For MoSi2 (I4/mmm), the pressure is sought that brings the phonon-limited resistivity at 300 K to 13.53 μΩ cm, within 0.10 μΩ cm, using PBEsol calculations in the unnamed plane-wave code. The accessible settings are limited to 0, 3, 6 and 12 GPa.

At 0 GPa, the first run yields 14.31 μΩ cm. The opening run, at an extreme setting, gave too high a value. That leaves settings on a single side. Next is 3 GPa, with a result of 13.49 μΩ cm. That result meets the target of 13.53 μΩ cm within the tolerance. The search stops after two runs.